At which biaxial strain in the (11-20) plane does the mean nearest-neighbour distance of Ge3N4 (P6_3/m) reach 1.842 Å, to within 0.001 Å? Calculations with HSE06 in VASP 6.6.1 are used to find out. Only the settings 0, +1, +2 and +3 % are available for calculation.

The first run, at 0 %, gives 1.830 Å.

So far the result is too low. Given that stretching a crystal usually moves its atoms apart, the setting on the side indicated is +1 %, and it yields 1.836 Å.

Drawing a straight line through the last two results, we expect the target at about +2.0 %. The nearest setting we can use is +2 %. It gives 1.841 Å.

The value lies inside the tolerance, so the search finishes with three runs.